The question was at which pressure the lattice parameter a of Ti3GeC2 (P6_3/mmc) reaches 3.080 Å, within 0.002 Å. I answered it with r2SCAN calculations in VASP 6.6.1. For the setting itself, the options are limited to 0, 1.5, 3 and 4.5 GPa.

The run at 0 GPa came first, with 3.093 Å. With the current value too high, and given that pressure usually shortens the lattice parameters, the sensible next step was 3 GPa. It produced 3.077 Å. With the target between the values at 0 GPa and 3 GPa, the next setting was 1.5 GPa, which gave 3.085 Å. Neither of the adjacent settings 1.5 GPa and 3 GPa gets within the tolerance, although 3.080 Å lies between what they give. The best of them is 3 GPa, with 3.077 Å. By linear interpolation the target would be reached at about 2.4 GPa, which is not one of the available settings.